# Finding the biaxial strain in the (001) plane that gives Th2SbN2 (I4/mmm) its target volume per atom

Task for Th2SbN2 (I4/mmm): tune the biaxial strain in the (001) plane until the volume per atom hits 22.248 Å³, within 0.030 Å³. All runs use CHGNet 0.3.0 in the chgnet package. The only settings we can calculate are -3, -2, -1 and 0 %.

We begin with 0 %, which yields 22.654 Å³.

The current value is too high. Because stretching a crystal usually gives it more volume, the search continues with -2 % and gets 22.259 Å³. The result falls within the tolerance, and the search ends.